The task is to find, among 12 crystals that contain caesium, one with a minimum direct gap of 1.1 eV, give or take 0.2 eV. Each candidate is calculated in turn with PBE in SIESTA. The crystal structures were relaxed beforehand with PBEsol.

The following table lists the known mean atomic mass of each candidate:

| candidate | mean atomic mass (u) |
|---|---|
| Cs3Rb3IBr2Cl3 (Cmm2) | 87.35 |
| Cs2PbO3 (Cmcm) | 86.84 |
| CsLiTaNbO6 (R3m) | 50.97 |
| Cs5Br4Cl (I4/m) | 101.96 |
| Cs3ZnCl5 (I4/mcm) | 71.26 |
| CsCNO (Pnma) | 43.73 |
| CsLaO2 (P6_3/mmc) | 75.95 |
| Cs2NaScF6 (Fm-3m) | 44.78 |
| CsLaCdN2 (Cmc2_1) | 82.45 |
| Cs2NaInF6 (Fm-3m) | 51.76 |
| Cs2Pb2I3Br3 (Pmmm) | 130.06 |
| CsKScAgCl6 (P4/nmm) | 53.75 |

Earlier results for crystals that contain caesium show a pattern. Those with a higher mean atomic mass mostly have a smaller minimum direct gap. That helps steer the search. The first calculation is for Cs5Br4Cl. It yields 4.6 eV. The result is too high. The next pick is Cs2Pb2I3Br3, with a higher mean atomic mass of 130.06 u. It returns 1.2 eV. That makes this crystal the answer. It took two runs to find it.